Crystals that contain iron: selection of a crystal with a given mean nearest-neighbour distance

This search concerns 15 crystals that contain iron, of which one with a mean nearest-neighbour distance within 0.02 Å of 2.41 Å is to be found. Each candidate is evaluated separately in CP2K 2026.2 with PBE.

The candidates and their previously known mean atomic masses are as follows.

| candidate | mean atomic mass (u) |
|---|---|
| FePt (CsCl type) | 125.46 |
| TaFePb2O6 (Pmm2) | 74.72 |
| FeNi2 (Cmmm) | 57.74 |
| FeCoB2 (Pmn2_1) | 34.10 |
| AlFe2BiO6 (R3) | 44.36 |
| FeNi (CsCl type) | 57.27 |
| BaTiFe2O6 (R3) | 39.29 |
| Al4FeHgSe8 (F-43m) | 71.15 |
| LaFe2SbO6 (R32) | 46.84 |
| FeNi (R-3m) | 57.27 |
| MnFeNi (P3m1) | 56.49 |
| AlFe3B (Pm-3m) | 41.07 |
| FeCoB (Fmmm) | 41.86 |
| FeAgAs (P4/nmm) | 79.55 |
| FeAs2 (Pnnm) | 68.56 |

Earlier results for crystals that contain iron show that those with a higher mean atomic mass mostly have a larger mean nearest-neighbour distance. This is used to guide the choice of candidates.

A first calculation for FeNi (R-3m) gave a mean nearest-neighbour distance of 2.53 Å. As the last result is too high, LaFe2SbO6, with a lower mean atomic mass (46.84 u), was calculated next and gave 2.07 Å. A linear estimate from the last two points places the target near a mean atomic mass of 54.55 u. The closest remaining candidate is MnFeNi, at 56.49 u, which yielded 2.40 Å. The result lies within the tolerance, and the crystal is taken as the one that was looked for.